The aim is a volume per atom of 8.76 Å³ for VC (rock salt), within 0.02 Å³. The biaxial strain in the (001) plane required is searched for with PBEsol in GPAW. No settings other than -1.6, -0.8, 0, +0.8 and +1.6 % were considered in the runs.

At 0 %, the first run yields 8.80 Å³.

The result is too high, and stretching a crystal usually gives it more volume. The next setting is therefore -1.6 %, for which 8.58 Å³ is obtained.

Between -1.6 % and 0 % the target must be crossed, so -0.8 % is calculated next and gives 8.69 Å³.

Neither -0.8 % nor 0 %, adjacent among the available settings, gives a result within the tolerance, although the target of 8.76 Å³ lies between them. The closest result, 8.80 Å³, is obtained for 0 %. The target would be reached at about -0.29 % on a linear estimate.

The runs are summarised in the following table, in the order in which they were carried out.

| strain (%) | volume per atom (Å³) |
|---|---|
| 0 | 8.80 |
| -1.6 | 8.58 |
| -0.8 | 8.69 |